# The biaxial strain in the (001) plane at which Zr2SiGe (Pmn2_1) reaches a target volume per atom

Using PBEsol in the unnamed plane-wave code, we look for the biaxial strain in the (001) plane at which the volume per atom of Zr2SiGe (Pmn2_1) comes to 17.264 Å³, with a tolerance of 0.040 Å³. For this question, the available settings are -3, -2, -1 and 0 %, and we cannot compute any values in between.

The first run, at −1 %, gives 17.533 Å³. So far the result is too high. We know that stretching a crystal usually gives it more volume. This points to −2 %, which yields 17.276 Å³. This meets the target of 17.264 Å³ within the tolerance, and the search finishes after two runs.